Target Debye temperature: candidates among crystals of space group R-3m

Using SevenNet with SevenNet-l3i5, we calculate the Debye temperature of 10 crystals of space group R-3m one by one until one comes to 180.04 K, within 10.00 K. Earlier calculations already provide the mean nearest-neighbour distance for every candidate, listed here.

```
candidate,mean nearest-neighbour distance (Å)
CdPbSe2,2.945
CoCu,2.503
Nb3N2,2.197
Ba3Zr2Nb2O12,2.191
NiO,2.112
MgGeO2,2.202
TiNiSi4,2.403
TiMo2B6,1.966
NaTaP2,2.623
Sn2Se3S,2.696
```

Among crystals of space group R-3m, a larger mean nearest-neighbour distance has mostly gone with a lower Debye temperature in earlier results, and the search uses this as a guide.

The calculation for CoCu, the first candidate, yields a Debye temperature of 416.66 K.

The result exceeds the target. We move to a larger mean nearest-neighbour distance and take CdPbSe2 (2.945 Å), which yields 187.77 K.

This crystal falls within the tolerance and is therefore the match. The search took two runs.